**Dependence of the volume per atom of ZnCu (CsCl type) on biaxial strain in the plane normal to [111]**

We sought the biaxial strain in the plane normal to [111] at which the volume per atom of ZnCu (CsCl type) reaches 12.54 Å³ within 0.03 Å³, using PBEsol calculations in the unnamed plane-wave code. Calculations are available only at the following settings: -2.5, -1.67, -1.25, -0.83, 0, +0.42, +0.83, +1.25, +1.67, +2.08 and +2.5 %.

At -1.67 %, the calculation gives 12.01 Å³. Because stretching a crystal usually gives it more volume, a value that is too low indicates on which side the target lies. The next run was therefore made at +0.42 % and yielded 12.38 Å³.

From a linear estimate based on the last two runs, the target should be reached near +1.32 %. The run at +1.25 %, the nearest available setting, gives 12.54 Å³. This lies within the tolerance of the target value, and the search therefore stops here.